Suppose we need a crystal with a density of 12.50 g/cm³, within 0.40 g/cm³, and we have 10 crystals of space group P-6m2 to choose from. The density is calculated with PBE in VASP 6.6.1, one candidate at a time.

To guide the search, we use the mean atomic mass, which is already known for every candidate and is listed in the following table.

| candidate | mean atomic mass (u) |
|---|---|
| MgCd2SeS2 | 65 |
| CsLi2 | 49 |
| AlRu5 | 89 |
| CdO5 | 32 |
| TiAs3Te | 80 |
| TiSiTe3 | 92 |
| ScAsS | 51 |
| Ga2As | 71 |
| Rh5Ir | 118 |
| CuOsGe | 109 |

For crystals of space group P-6m2, earlier results suggest that a higher mean atomic mass usually goes together with a higher density. This gives us a useful hint about which candidate to try next.

1. A first calculation for CdO5 gives 3.19 g/cm³.
2. This is too low, so we next try a crystal with a higher mean atomic mass: TiSiTe3, whose mean atomic mass is 92 u. It gives 5.29 g/cm³.
3. The result is too low. Following our rule, we turn to Rh5Ir, which has a higher mean atomic mass of 118 u, and obtain 13.79 g/cm³.
4. Estimate by straight line: mean atomic mass ≈ 114 u. Next CuOsGe (109 u): 12.43 g/cm³.

Since this result falls within the tolerance, we have found the crystal that matches 12.50 g/cm³, after four runs.